Target: density of 12.201 g/cm³ (tolerance 0.200 g/cm³). Candidates: 14 crystals that contain silver. Method: r2SCAN, the unnamed code, one candidate per run. Mean atomic mass of the candidates, known in advance:

| candidate | mean atomic mass (u) |
|---|---|
| NiAg2Sn (Pmn2_1) | 98 |
| Y2ScCuAg2O6 (C2) | 50 |
| Cu3Ag (Cu3Au type) | 75 |
| Al4NiAgPt2 (Amm2) | 83 |
| InAg (P3m1) | 111 |
| LiIn2Ag (P4/mmm) | 86 |
| AgSb (WC type) | 115 |
| Cu3AgSO (R3m) | 58 |
| HfAg (P4/nmm) | 143 |
| Sc5NiAg4 (P4/mmm) | 71 |
| Mg2AlAgSe4 (I-42m) | 62 |
| Sc2Ag2TeSe3 (Fmm2) | 84 |
| NiAgPd4Sn2 (Pmmm) | 104 |
| AgMo3 (P4/mmm) | 99 |

Among crystals that contain silver, a higher mean atomic mass has mostly gone with a higher density in earlier results, and the search uses this.

Candidate 1: AgSb, result 8.250 g/cm³.

This is too low, so a crystal with a higher mean atomic mass is next: HfAg, with 143 u. It gives 12.310 g/cm³.

This is the crystal being searched for, and the search ends.